The aim is to find which of 10 films with (10-10) faces has a surface energy of 2.19 J/m², within 0.10 J/m². The surface energy is calculated with PET-MAD-S 1.6 in UPET, one candidate at a time.

The table below gives the mean nearest-neighbour distance of each candidate, taken from earlier calculations.

```
candidate          crystal structure    film  mean nearest-neighbour distance (Å)
NiCuSb2(10-10)                 P-3m1   3.5 Å                                 2.53
ThNa2F6(10-10)                 P-62m  15.6 Å                                 2.25
CsCdBr3(10-10)              P6_3/mmc  19.8 Å                                 2.98
AlN(10-10)                  wurtzite   5.4 Å                                 1.79
Pb3Te2S(10-10)                 P-3m1  15.6 Å                                 2.96
TaVC2(10-10)                    R-3m   3.5 Å                                 2.02
Al5W(10-10)                   P6_322   4.3 Å                                 2.61
Al2In(10-10)               CdI2 type  10.6 Å                                 2.80
Cs3RbI2Br2(10-10)               R-3m   6.0 Å                                 3.48
HfRe2(10-10)                P6_3/mmc   4.5 Å                                 2.63
```

The search is guided by a trend seen in earlier results for films with (10-10) faces, where a larger mean nearest-neighbour distance mostly comes with a lower surface energy. For NiCuSb2(10-10), the first candidate, the result is 0.62 J/m². To raise the value toward the target, we move to a smaller mean nearest-neighbour distance with AlN(10-10), whose mean nearest-neighbour distance is 1.79 Å. Its result is 2.21 J/m². This crystal meets the requirement, and the search is complete after two runs.